We search for the biaxial strain in the (001) plane that brings the mean nearest-neighbour distance of Zr3HfO8 (P-42m) to 2.066 Å. The tolerance is 0.001 Å. All runs use PBEsol in VASP. Runs are possible only at -1, 0, +1 and +2 %.

A run at +1 % comes first. It gives 2.074 Å.

The value so far is too high. We know that stretching a crystal usually moves its atoms apart. This points to 0 % as the next setting. It gives 2.066 Å. The tolerance is met, so the search ends. It took two runs in total.